At which biaxial strain in the (001) plane does the mean nearest-neighbour distance of Si11Ge (Cm) reach 2.3344 Å? We allow a tolerance of 0.0010 Å and find the answer with r2SCAN calculations in VASP. It helps to know from the start that runs are possible only at -2.4, -1.6, -0.8 and 0 % and at no setting in between.

We begin at 0 %. This first run gives 2.3533 Å.
Let us use what we know from physics. The current value is too high, and stretching a crystal usually moves its atoms apart. That points us toward -0.8 %, and the calculation gives 2.3443 Å.
The last two runs define a straight line, and that line reaches the target near -1.68 %. The closest setting on offer is -1.6 %. It gives 2.3344 Å.
Because this is within the tolerance, the search is finished after three runs.